The question addressed is at which share of Li replaced by Na the lattice parameter c of LiGaSeS (P3m1) comes to 6.517 Å, within 0.030 Å. It is answered with MACE-MPA-0 calculations in MACE. Runs are possible only at the following settings: 0, 33.3, 66.7 and 100 %.

At 66.7 %, a value of 6.752 Å is obtained in the first run.
This is too high, and one run does not show which way to go, so a second run is made at 33.3 %. It gives 6.498 Å.
This is within the tolerance, and the search ends after two runs.